# Choice of biaxial strain in the (001) plane to reach a specified band gap for ZnO2 (Pa-3)

The question addressed here is which biaxial strain in the (001) plane gives ZnO2 (Pa-3) a band gap of 2.129 eV, to within 0.008 eV. Runs are carried out with PBEsol in the unnamed code. Runs may be carried out at -4.5, -3, -1.5 and 0 %, and at no other settings.

A first calculation at -4.5 % returns 2.070 eV. The first run was made at one end of the range of settings, and its value came out too low. Only settings on one side of it therefore remain, so -3 % was run next, giving 2.128 eV. This falls within tolerance, so the search is complete after two runs.